At which thickness of a film with (110) faces does the band gap of ZnSe (zinc blende) hit 3.440 eV, within 0.040 eV? We find out by running HSE06@PBE calculations in GPAW 26.7.0. The crystal structures had been relaxed beforehand with PBEsol. We can run the calculations at 4, 8, 11.9 and 15.9 Å and at no other settings.

First up is 15.9 Å, giving 2.644 eV.

Too low at the very first setting, which was already at the edge of the range. So the search can only continue on one side, and 11.9 Å is the next stop. It returns 2.742 eV.

The step helped but did not reach the target, so the next run goes further, to 4 Å. It comes out at 3.413 eV.

Close enough to the target of 3.440 eV, so we are done after three runs.